## Adjusting biaxial strain in the (100) plane to reach a chosen mean nearest-neighbour distance in In2B2AsP3 (Pmm2)

The mean nearest-neighbour distance of In2B2AsP3 (Pmm2) should come to 2.188 Å (tolerance 0.001 Å). The biaxial strain in the (100) plane is varied, and each setting is calculated with PET-OMat-S in UPET. Calculations are limited to -1.5, -0.75, 0, +0.75 and +1.5 %.

Beginning with 0 %, the value comes out at 2.185 Å. Current value too low. As stretching a crystal usually moves its atoms apart, +0.75 % is the setting to try now. It gives 2.188 Å. That is within the tolerance of the target, so the search stops here.